# Screening mean nearest-neighbour distances of crystals that contain molybdenum

The aim is a mean nearest-neighbour distance of 2.5463 Å, within 0.0300 Å, among 13 crystals that contain molybdenum. Each candidate gets its own r2SCAN calculation in the unnamed plane-wave code.

The mean atomic mass of each candidate is already known and is listed below.

| candidate | mean atomic mass (u) |
|---|---|
| TiMo2N3 (P-3m1) | 47.0 |
| Ta2NbMo3 (P4/mmm) | 123.8 |
| TiMo2SnS8 (C2/m) | 51.2 |
| MoSn2 (I4/mmm) | 111.1 |
| NbCrMo (Imma) | 80.3 |
| TaW6Mo (R-3m) | 172.5 |
| ZrMoN2 (P4/nmm) | 53.8 |
| CoMo2S4 (C2/m) | 54.2 |
| NbMo (Cmme) | 94.4 |
| AlRh2Mo (P4/mmm) | 82.2 |
| MoGeH2O6 (R-3) | 26.7 |
| Ga3Mo2 (P4/m) | 80.2 |
| TiMo7 (P4/mmm) | 89.9 |

Guiding the choice: in earlier results for crystals that contain molybdenum, those with a higher mean atomic mass mostly had a larger mean nearest-neighbour distance.

First candidate: TaW6Mo, with a mean nearest-neighbour distance of 2.7490 Å. Above target, so the next pick is Ta2NbMo3, whose mean atomic mass, 123.8 u, is lower. Result: 2.7840 Å. The result for Ta2NbMo3 moved away from the target, against the rule of thumb, so mean atomic mass is not all that counts. The search goes on. With the value too high, NbMo comes next for its lower mean atomic mass of 94.4 u, and it gives 2.7249 Å. Too high. Next is Ga3Mo2, which has a lower mean atomic mass (80.2 u), giving 2.5556 Å. That matches the target within tolerance, and the search ends with this crystal.